# Hunting through crystals of space group Cm that contain oxygen for a target density

My aim was a crystal with a density of 6.35 g/cm³, within 0.10 g/cm³, chosen from 14 crystals of space group Cm that contain oxygen. I calculated each candidate's density in turn with rev-vdW-DF2 in VASP 6.6.1. Here is the mean atomic mass of each candidate, known in advance:

```
candidate,mean atomic mass (u)
Sn3PbO4,78.42
HfAg2SnO4,72.12
CdPtGe2O4,64.59
Mg2GePbO4,49.05
Ge3Sn5O8,58.71
Tl6SbPO6,105.36
ZnSn7O8,64.02
Cu3GeO4,40.91
NaLi7O4,11.30
CdNiGe2O4,47.54
Mg2CdGeO4,37.21
CuGeSn2O4,54.70
Cd3GeO4,59.23
Mn3GeO4,37.68
```

Among crystals of space group Cm that contain oxygen, earlier results suggest that a higher mean atomic mass mostly goes with a higher density. That gave me a way to choose.

1. The first candidate is NaLi7O4, and its density comes out as 2.06 g/cm³.
2. The result is below the target, so I picked HfAg2SnO4, whose mean atomic mass is higher at 72.12 u. It gives 9.01 g/cm³.
3. Fitting a straight line to the last two results suggests a mean atomic mass of about 48.84 u. The nearest remaining candidate, Mg2GePbO4 with 49.05 u, gives 6.32 g/cm³.

That value is what I was looking for, so the search ends with this crystal.